## Control of the volume per atom of MgCuPCl (Pmm2) through the strain along [100] under uniaxial stress

To find the strain along [100] under uniaxial stress that gives MgCuPCl (Pmm2) a volume per atom of 22.696 Å³ within 0.030 Å³, I ran a series of PBE calculations with VASP. I could run the calculations only at the following settings: -1.5, -0.75, 0, +0.75 and +1.5 %.

A first run at 0 % resulted in 22.818 Å³.

It is known that stretching a crystal usually gives it more volume. Because the current value was too high, this pointed to -1.5 % as the next setting, and the run there gave 22.559 Å³.

According to a linear estimate, the target lies at about -0.71 %. The run at -0.75 %, as close to this as the settings allow, gave 22.688 Å³.

The result meets the target of 22.696 Å³ within the tolerance, which ended the search after three runs.

The table below collects each of these runs in chronological order.

| strain (%) | volume per atom (Å³) |
|---|---|
| 0 | 22.818 |
| -1.5 | 22.559 |
| -0.75 | 22.688 |